Among 12 films with (111) faces, we searched for one with a surface energy of 0.8 J/m², within 0.1 J/m², calculating one candidate at a time with LAMMPS at the EAM level. The following table collects the mean nearest-neighbour distances of the candidates, which are known from earlier calculations.

\begin{tabular}{lrrr}
\hline
candidate & crystal structure & film & mean nearest-neighbour distance (Å) \\
\hline
Pd(111) & fcc & 13.7 Å & 2.7108 \\
MgAg3(111) & Cu3Au type & 4.7 Å & 2.8068 \\
Co3W(111) & Cu3Au type & 4.1 Å & 2.4601 \\
Pt(111) & fcc & 9.2 Å & 2.6819 \\
Co3Au(111) & Cu3Au type & 6.3 Å & 2.5594 \\
NiAg3(111) & Cu3Au type & 6.8 Å & 2.7447 \\
Ni(111) & fcc & 22.3 Å & 2.4857 \\
TaCo3(111) & Cu3Au type & 8.4 Å & 2.5387 \\
Ru(111) & fcc & 6.6 Å & 2.7010 \\
Co(111) & fcc & 10.2 Å & 2.4776 \\
Cu(111) & fcc & 12.6 Å & 2.5433 \\
TaAg3(111) & Cu3Au type & 9.6 Å & 2.7271 \\
\hline
\end{tabular}

The choice among the candidates is guided by earlier results for films with (111) faces, in which a larger mean nearest-neighbour distance mostly came with a lower surface energy.

For the first candidate, Co3Au(111), the calculation gives 1.6 J/m². As the result is too high, Pd(111) was taken next because of its larger mean nearest-neighbour distance, 2.7108 Å, and it gives 1.2 J/m². Being too high, this led us to a candidate with a larger mean nearest-neighbour distance, namely MgAg3(111) (2.8068 Å), for which the calculation gives 0.7 J/m². This crystal is therefore the one that was looked for, and the search ends after three runs.